At which share of Br replaced by I does BeBr2 (Ibam) have an electronic permittivity of 3.582, within 0.040? We answer this question with PBE+D3(BJ) calculations in VASP. Our runs are limited to the settings 0, 25, 62.5, 75 and 100 %.

We start at 0 % and obtain 3.120.

I start at one end of the range, and the result falls short. This leaves settings on one side only. With 62.5 %, the value becomes 3.591.

This meets the target of 3.582 within the tolerance, and the search finishes after two runs.

An interpolation between the runs gives about 61.3 % as the setting for exactly 3.582.